### Tuning the density of SnSe2 (CdI2 type) by strain along [0001] under uniaxial stress

Calculations with PBE+D3(BJ) in CP2K are used to find the strain along [0001] under uniaxial stress that brings the density of SnSe2 (CdI2 type) to 5.991 g/cm³, within 0.004 g/cm³. Calculations can be done at -2.25, -1.5, -0.75 and 0 % and at no other setting.

The first value, obtained at 0 %, is 5.930 g/cm³. It is known that stretching a crystal usually lowers its density. With the current value too low, the search continues at -0.75 %, which yields 5.961 g/cm³.

The last two runs, joined by a straight line, point to about -1.48 %. At -1.5 %, the nearest setting available, the result is 5.991 g/cm³. This agrees with 5.991 g/cm³ to within the tolerance, and the search is complete.